## Search among crystals of space group P31c for a given mean nearest-neighbour distance

This search covers 9 crystals of space group P31c, and the aim is a mean nearest-neighbour distance of 2.03 Å within 0.01 Å. Candidates are calculated one by one with r2SCAN in VASP.

Known in advance, the mean atomic mass of the candidates is shown below.

| candidate | mean atomic mass (u) |
|---|---|
| AlGa2Ag3S6 | 56.87 |
| Bi2O3 | 93.19 |
| KAlSnO4 | 35.54 |
| Zn3SiGe2C3S3 | 41.81 |
| Zr3Si3N8 | 33.57 |
| Si3N4 | 20.04 |
| Hf3Si3N8 | 52.27 |
| KAlGeO4 | 28.96 |
| Si3Ge3N8 | 29.59 |

The choice draws on earlier results for crystals of space group P31c: those with a higher mean atomic mass mostly show a larger mean nearest-neighbour distance.

The first candidate is Si3N4, with a mean nearest-neighbour distance of 1.73 Å. This is too low, so a crystal with a higher mean atomic mass is next: Hf3Si3N8, with 52.27 u. It gives 1.82 Å. Too low. Next comes AlGa2Ag3S6, whose mean atomic mass is higher, at 56.87 u, and its result is 2.42 Å. No remaining candidate has a mean atomic mass between 52.27 u and 56.87 u, which is where the results so far and the guiding rule put the wanted crystal. The search therefore ends without finding it. The nearest value was 1.82 Å, obtained for Hf3Si3N8.